A minimum direct gap of 1.046 eV, within 0.040 eV, was sought for Si3Ge (R3m) by varying the biaxial strain in the (0001) plane. All runs were performed with PBEsol in FLEUR. Results can be obtained at -2.4, -1.2, 0, +1.2 and +2.4 %, and at no other settings.

A first run was made at −2.4 % and gave 1.329 eV. With the first run placed at the end of the range and its value found to be too high, the settings on one side were excluded. The calculation at −1.2 % followed and gave 1.214 eV. According to a straight line through the two latest results, the target lies at about +0.6 %. At 0 %, the nearest possible setting, 1.054 eV was obtained. This lies within the tolerance, and the search was ended after three runs.

The table below gives every run in the sequence in which it was carried out.

| strain (%) | minimum direct gap (eV) |
|---|---|
| −2.4 | 1.329 |
| −1.2 | 1.214 |
| 0 | 1.054 |